# Crystals of space group P4/mmm that contain platinum with a prescribed density of states near the Fermi level

Search among 14 crystals of space group P4/mmm that contain platinum for a density of states near the Fermi level of 0.99 states/eV per atom, within 0.02 states/eV per atom. Each candidate is calculated separately with rSCAN, using VASP. Before these calculations, the structures were relaxed with PBEsol. The mean atomic mass is already known for each candidate and is listed below.

| candidate | mean atomic mass (u) |
|---|---|
| LiFePt2 | 113.2 |
| FeCuPt2 | 127.4 |
| Ga2Pt | 111.5 |
| FeNiPt2 | 126.2 |
| LuPtSn2 | 151.9 |
| Fe5Ni2Pt3 | 98.2 |
| FeNi6Pt | 75.4 |
| FeCoNiPt | 92.1 |
| Co5Ni2Pt3 | 99.7 |
| GdPtSn2 | 147.4 |
| FeNiPdPt | 104.0 |
| ZnCd2Pt | 121.3 |
| ZnAgPt2 | 140.9 |
| Fe3Pt | 90.7 |

Within crystals of space group P4/mmm that contain platinum, earlier results show that candidates with a higher mean atomic mass mostly have a lower density of states near the Fermi level. The next candidate is chosen accordingly. The first candidate is LuPtSn2. Its density of states near the Fermi level comes out at 0.42 states/eV per atom. Too low. Next is a crystal with a lower mean atomic mass, namely Fe3Pt (90.7 u), which gives 0.68 states/eV per atom. The value is below the target. The next candidate, FeNi6Pt, has a lower mean atomic mass of 75.4 u and yields 1.01 states/eV per atom. The result is within the tolerance, so this is the crystal that was looked for.